Calculations with PBEsol in GPAW were used to find the strain along [001] under uniaxial stress at which the band gap of LiAgS2 (Pnnm) came to 0.34 eV, to within 0.01 eV. Runs were available for -0.75, 0, +0.75 and +1.5 %, and only for these.

At 0 %, the starting point, the result was 0.37 eV.

The first value exceeded the target, and a second run at +1.5 % was needed to find the direction. It gave 0.31 eV.

From the last two runs, a linear estimate placed the target near +0.75 %. Since +0.75 % was the closest available setting, it was used, giving 0.34 eV.

This lay close enough to 0.34 eV, and the search was ended after three runs.

The runs described above are listed below in the order in which they were carried out.

| strain (%) | band gap (eV) |
|---|---|
| 0 | 0.37 |
| 1.5 | 0.31 |
| 0.75 | 0.34 |